The aim was to find which of 15 crystals that contain gallium has a band gap of 0.52 eV to within 0.04 eV. Candidates were calculated one after another with VASP 6.6.1 at the PBE level. The mean nearest-neighbour distance of each candidate, as known from earlier calculations, is listed in the following table.

\begin{tabular}{lrr}
\hline
candidate & structure & mean nearest-neighbour distance (Å) \\
\hline
Ti6GaPb & P-6m2 & 2.89 \\
Ga4N & Pm-3m & 2.37 \\
La3GaBr3 & Pm-3m & 3.07 \\
Ga2CoO4 & spinel & 2.00 \\
Ga2AsP & P2\_13 & 2.39 \\
Zn2Ga3InO8 & Cm & 1.99 \\
AlGa4In3N8 & R-3m & 2.18 \\
Al2GaP2N & I-4m2 & 2.18 \\
Al2Ga2As3N & Pm & 2.22 \\
Al4Ga3InN8 & P1 & 1.93 \\
AlGaSbAs & I2\_12\_12\_1 & 2.55 \\
AlGaBiP & Pm & 2.49 \\
GaPb2SbO6 & P4/mmm & 2.13 \\
GaInSbN & Pmm2 & 2.24 \\
AlGa5As6 & C222 & 2.49 \\
\hline
\end{tabular}

Earlier results for crystals that contain gallium show that those with a larger mean nearest-neighbour distance mostly have a smaller band gap. This trend was used to guide the choice of candidates.

A value of 0.00 eV was obtained for the first candidate, La3GaBr3. The value being below the target, the next candidate was Ti6GaPb, which has a smaller mean nearest-neighbour distance (2.89 Å). It gave 0.00 eV. This result is too low, so a crystal with a smaller mean nearest-neighbour distance was chosen next: AlGaSbAs, whose mean nearest-neighbour distance is 2.55 Å. It gave 0.54 eV. This crystal is therefore the one that was sought, and the search was ended.